### Which of the films that contain germanium has the wanted electron affinity?

The question here is which of 9 films that contain germanium reaches an electron affinity of 3.626 eV, give or take 0.040 eV. We calculated the electron affinity one candidate at a time, using optB88-vdW in VASP. For the crystal structures we relied on a previous relaxation done with PBE.

Earlier calculations give us the band gap of each candidate, listed in the following table.

| candidate | crystal structure | film | band gap (eV) |
|---|---|---|---|
| Si2GeC(100) | Pmn2_1 | 10.0 Å | 0.391 |
| Si5Ge(11-20) | P3m1 | 5.9 Å, H-capped | 1.591 |
| GeSnSe2(11-20) | R3m | 4.1 Å | 1.062 |
| Ge2TeS(010) | Cm | 4.0 Å | 1.023 |
| Si3Ge(100) | P2/m | 19.2 Å, H-capped | 0.795 |
| SiGe(110) | zinc blende | 9.9 Å, H-capped | 1.190 |
| BeGeAs2(11-20) | R3m | 9.7 Å | 0.217 |
| Ge3C(11-20) | P3m1 | 7.3 Å | 0.191 |
| GeSnTeSe(11-20) | R3m | 8.5 Å | 0.764 |

To pick candidates, we used a trend from earlier results for films that contain germanium. There, a larger band gap mostly comes with a smaller electron affinity.

We started with BeGeAs2(11-20), which gives 5.056 eV. The value is above the target, so we picked SiGe(110), which has a larger band gap (1.190 eV). Its result is 3.620 eV. So this is the crystal we were looking for.